To determine the strain along [001] under uniaxial stress that gives Ti3W4 (Fmmm) a uniaxial stress of −3.41 GPa (within 0.30 GPa), I performed calculations with PET-MAD-S 1.6 in UPET. Calculations are available only at the following settings: -1.6, -0.8, +0.8 and +1.6 %.

At +0.8 %, the starting point, the result is 1.57 GPa.

It is known that more stretching needs more tensile stress. With the current value too high, this points me towards −1.6 %, where the result is −3.26 GPa.

This lies within the tolerance of the target, so I end the search here, after two runs.